The question was which share of O replaced by S brings the lattice parameter c of Li2CO3 (C2/c) to 6.49 Å, give or take 0.10 Å. I answered it with PBEsol runs in VASP. The calculations can only be done at 0, 16.7, 66.7 and 100 %, so those are the values to pick from.

I began with a run at 16.7 %. It came out at 6.22 Å. That is too low. One run doesn't tell which way to go, so I ran a second one at 100 %. It gave 7.60 Å. The target sits between what 16.7 % and 100 % gave. A run at 66.7 %, between them, gave 6.85 Å. Between 16.7 % and 66.7 % there is no other setting. The target of 6.49 Å is between their results, yet neither is within the tolerance. So I stop here. The closest is 16.7 %, at 6.22 Å. Interpolating gives about 38 %.